### Matching a desired minimum direct gap across crystals of four elements

Among 11 crystals of four elements, we searched for one with a minimum direct gap of 0.966 eV, within 0.040 eV, calculating one candidate at a time with GPAW at the TASK level. All calculations were carried out on structures that had been relaxed beforehand using rev-vdW-DF2. The previously known mean atomic masses of the candidates are collected in the following table.

| candidate | mean atomic mass (u) |
|---|---|
| GeBi2Sb2Se7 (P3m1) | 107 |
| WMoTe2Se2 (P-6m2) | 115 |
| Ge5Sn3TeSe7 (Pm) | 87 |
| GeSnTeSe (Pm) | 99 |
| ScGe2SbSe5 (P3m1) | 79 |
| InGe2BiS5 (P3m1) | 70 |
| GeBi2Sb2Te7 (P3m1) | 136 |
| Sn2SbS2I3 (Cmc2_1) | 100 |
| Sn2SbS2Br3 (Cmc2_1) | 83 |
| ZnPbNCl (P3m1) | 81 |
| GeBi2Sb2S7 (P3m1) | 80 |

In earlier results for crystals of four elements, crystals with a higher mean atomic mass mostly had a smaller minimum direct gap, which guides the selection here. The first candidate is InGe2BiS5, with a calculated minimum direct gap of 1.253 eV. With the result above the target, we turned to ScGe2SbSe5, whose mean atomic mass of 79 u is higher, and found 0.963 eV. After two runs, ScGe2SbSe5 yields 0.963 eV, which satisfies the target.